Data for films that contain tin: locating a given electron affinity

This section records a search among 13 films that contain tin for one with an electron affinity of 5.36 eV, with a tolerance of 0.07 eV. Candidates are calculated one after another with PBEsol using the unnamed plane-wave code. The following table lists the mean nearest-neighbour distance of the candidates, drawn from calculations carried out earlier.

```
candidate         crystal structure                     film  mean nearest-neighbour distance (Å)
CdSnO3(11-20)                   R-3                    5.5 Å                                2.050
PtSnTe4(110)                   Imma                   11.4 Å                                2.689
ZnSnSbAs(11-20)                 R3m                    8.5 Å                                2.542
GeSnTe2(11-20)                  R3m                    4.3 Å                                2.832
Cd2SiSnP4(100)                  I-4                   14.4 Å                                2.353
Sn2PbTe3(001)                     –  10 Å, Sn at the surface                                3.086
GeSn2C(100)                  Pmn2_1                    3.9 Å                                2.217
SnO2(0001)                   P3_121                   12.5 Å                                1.959
GeSn4Te5(110)                    I4                   13.9 Å                                2.936
SnSe(001)                 rock salt                    8.9 Å                                2.876
MgSn2Pb2Se5(100)               Imm2                    8.3 Å                                2.721
Si4Ge3SnC2(010)                  Cm                    7.3 Å                                2.028
SnPb4Se5(010)                  R-3m                    4.3 Å                                2.791
```

Among films that contain tin, a larger mean nearest-neighbour distance has mostly gone with a smaller electron affinity in earlier results, and the choice of candidates is guided by this.

1. The search starts with SnSe(001), which gives 3.90 eV.
2. That falls short, so the next candidate is CdSnO3(11-20), with a smaller mean nearest-neighbour distance of 2.050 Å. The calculation gives 5.32 eV.

The crystal sought has therefore been found, after two runs.